The density of EuPbTeSe (R3m) as we varied the biaxial strain in the (0001) plane

What we set out to find was the biaxial strain in the (0001) plane that brought the density of EuPbTeSe (R3m) to 7.60 g/cm³ within 0.01 g/cm³, using PBEsol calculations in VASP 6.6.1. Only the settings -1.5, -0.75, 0, +0.75 and +1.5 % are admissible for the calculations.

We started at 0 % and got 7.65 g/cm³. Since stretching a crystal usually lowers its density, and our value was too high, we went to +0.75 % next. It came out at 7.60 g/cm³. So we had hit the target within the tolerance and stopped.